At which pressure does MoTeO6 (Pmm2) reach a volume per atom of 13.526 Å³, within 0.050 Å³? PET-OMat-S calculations in UPET 0.3.1 answer this. Runs can be made at 0, 3, 6 and 12 GPa only.

At 0 GPa: 14.047 Å³. Pressure lowers the volume per atom. With the value too high, the search moves to 6 GPa, which gives 13.545 Å³. The result is close enough to 13.526 Å³, so the search is complete after two runs.